### A chosen volume per atom for W2MoSi6 (C222), reached by varying the strain along [001] under uniaxial stress

We look for the strain along [001] under uniaxial stress that brings the volume per atom of W2MoSi6 (C222) to 13.65 Å³ (tolerance 0.01 Å³), calculating with PBE in VASP. The available settings are -1, -0.5, 0, +0.5 and +1 %, and no others.

The first run, at 0 %, gives 13.59 Å³. We are too low at the moment. Since stretching a crystal usually gives it more volume, +0.5 % is the sensible next step. It comes out at 13.62 Å³.

The linear estimate from the last two runs is about +1.00 %. The closest available setting is +1 %, and it gives 13.66 Å³. That matches 13.65 Å³ within the tolerance, so no more runs are needed.